## Share of Si replaced by C and the density of SiO2 (P3_121)

Calculations with MACE-MPA-0+D3(BJ) in MACE 0.3.16 were run to find the share of Si replaced by C that brings the density of SiO2 (P3_121) to 3.36 g/cm³, within 0.04 g/cm³. Runs are restricted to 0, 33.3, 66.7 and 100 %, and no intermediate settings can be computed.

The search begins at 33.3 %, which gives 2.90 g/cm³.
Since the value is too low and the direction is not yet known, a second run follows at 100 %, giving 3.34 g/cm³.
Since the result falls within the tolerance of the target, the search ends.